Share of Pb replaced by Hg required for a target volume per atom in PbTe (rock salt)

This section finds, by PET-OMat-S calculations in UPET 0.3.1, the share of Pb replaced by Hg at which the volume per atom of PbTe (rock salt) comes within 0.300 Å³ of 30.782 Å³. Calculations are available only at 0, 25, 50, 75 and 100 %.

The first run, at 0 %, gives 35.491 Å³. The value from the first run, taken at the outermost setting, was too high. This left one side of the range open, and 50 % was tried next, with the result 32.543 Å³.

By a linear estimate from the two latest runs, the target lies at about 80 %. The run is made at 75 %, the nearest possible setting, and gives 30.878 Å³. This meets the target within the tolerance. No further runs were made.

Below, each run described above appears in the order it was made.

| share replaced (%) | volume per atom (Å³) |
|---|---|
| 0 | 35.491 |
| 50 | 32.543 |
| 75 | 30.878 |